I looked for the biaxial strain in the (001) plane that brings the maximum zone-centre phonon frequency without LO shift of YInN2 (P4/nmm) to 577.86 cm⁻¹, within 2.00 cm⁻¹, using PBE in the unnamed code and trying one setting after another. I should add that I can only run the calculations at -0.75, 0, +0.75 and +1.5 % and at nothing in between.

The first setting was +1.5 %, with a result of 600.92 cm⁻¹. With the first run at the very end of the range and its value too high, there was just one direction left to go. +0.75 % came next and gave 590.17 cm⁻¹.

A straight line through the last two runs reaches the target at about -0.11 %, and the nearest setting available is 0 %, which gave 578.89 cm⁻¹. This run, at 0 %, gave 578.89 cm⁻¹, which is close enough to 577.86 cm⁻¹, and so three runs were enough.

For reference, the table below lists every run from above in the order it was done.

```
strain (%)	max. phonon at Γ, no LO shift (cm⁻¹)
1.5	600.92
0.75	590.17
0	578.89
```